Calculations with PBE in VASP serve to find the pressure at which the density of GaBi (zinc blende) equals 7.14 g/cm³ within 0.03 g/cm³. Runs could be performed at 0, 1, 2 and 4 GPa and at no other settings.

Starting at 4 GPa, the result is 7.54 g/cm³. The value so far is too high. Since pressure raises the density, the next setting is 1 GPa, which gives 7.07 g/cm³. Since the target falls between the results at 1 GPa and 4 GPa, the next run is at 2 GPa, which gives 7.24 g/cm³. Neither 1 GPa nor 2 GPa, adjacent among the available settings, gives a result within the tolerance, although the target of 7.14 g/cm³ lies between them. The better of the two is 1 GPa, with 7.07 g/cm³. A straight line through both results meets the target at roughly 1.4 GPa.